The task is to find which of 15 crystals of space group I-4m2 has a band gap on the k-point mesh of 5.72 eV, within 0.10 eV. The band gap on the k-point mesh is computed with PBE+U in VASP 6.6.1, one candidate at a time. Zero stands for any gap under 0.1 eV.

Previous calculations provide the formation energy for every candidate:

| candidate | formation energy (eV/atom) |
|---|---|
| LaV2BiO8 | -2.69 |
| Gd2AlNi7P3 | -0.84 |
| Gd2Pt7SiP3 | -0.84 |
| Cr4FePbO8 | -2.07 |
| MnZnCr4O8 | -2.30 |
| MnAl4FeO8 | -2.98 |
| GdYV2O8 | -3.19 |
| Ho2VPO8 | -3.36 |
| MgV4FeO8 | -2.50 |
| SmV2BiO8 | -2.67 |
| GdTbP2O8 | -3.49 |
| MnTl4F7 | -2.21 |
| CdFe5O8 | -1.64 |
| La2Ti3CoO10 | -3.38 |
| MgFeCo4O8 | -1.65 |

For crystals of space group I-4m2, previous results indicate that the band gap on the k-point mesh mostly falls as the formation energy rises: a higher formation energy tends to mean a smaller band gap on the k-point mesh. The choice of candidate follows this trend. The first candidate is MnZnCr4O8, and its band gap on the k-point mesh comes out at 2.82 eV. Too low. We move to a crystal with a lower formation energy, namely La2Ti3CoO10 (-3.38 eV/atom), which gives 1.90 eV. With La2Ti3CoO10, the value moved further from the target, which the rule of thumb did not predict. Formation energy alone is not enough, so we keep searching. Since the value is too low, the next choice is GdTbP2O8, whose formation energy of -3.49 eV/atom is lower. It yields 5.76 eV. That meets the requirement, and this crystal is the one the search was after. The search took three runs.